### Locating the biaxial strain in the (001) plane that yields a desired density of states near the Fermi level for Co2AsP (Pmc2_1)

We determine the biaxial strain in the (001) plane at which Co2AsP (Pmc2_1) attains a density of states near the Fermi level of 0.478 states/eV per atom to within 0.005 states/eV per atom, using PBE in CP2K. The crystal structures were relaxed beforehand with PBEsol. Only the settings -3.6, -2.4, -1.2 and 0 % are admissible for the calculations.

At 0 %, the initial calculation yields 0.558 states/eV per atom. The opening run at the edge of the range produced a value that is too high. With one side excluded, the search continues at -1.2 %, which yields 0.510 states/eV per atom. From a straight line through the last two runs, the target lies near -2.0 %. Running at the nearest setting, -2.4 %, yields 0.477 states/eV per atom. The search is complete after three runs, since this value matches the target within the tolerance.